## A search through crystals of space group Pm that contain phosphorus for a given shear modulus

This search aims to find which of 10 crystals of space group Pm that contain phosphorus reaches a shear modulus of 24.97 GPa, to within 2.00 GPa. The calculations use MACE-MPA-0 in MACE, one crystal after another. What earlier calculations tell us about the volume per atom of the candidates is summarised in this table.

| candidate | volume per atom (Å³) |
|---|---|
| Al6As4PN | 20.414 |
| AlIn2P2N | 19.987 |
| Al2GaInP2N2 | 16.222 |
| ZrHfNiP | 16.359 |
| FeCo4W3P4 | 11.674 |
| Ga4Sb2AsP | 25.720 |
| GaIn5As4P2 | 27.626 |
| Al2B2PN3 | 9.982 |
| Fe6Ni2As3P | 12.223 |
| Al3Ga2InP6 | 21.736 |

Past results for crystals of space group Pm that contain phosphorus suggest that a larger volume per atom mostly comes with a lower shear modulus. The search leans on that tendency when picking candidates.

For Ga4Sb2AsP, the first crystal tried, the result is 29.63 GPa. That is too high, so the next candidate should have a larger volume per atom: GaIn5As4P2, with 27.626 Å³. It gives 24.24 GPa. That falls inside the tolerance, so this is the crystal the search set out to find.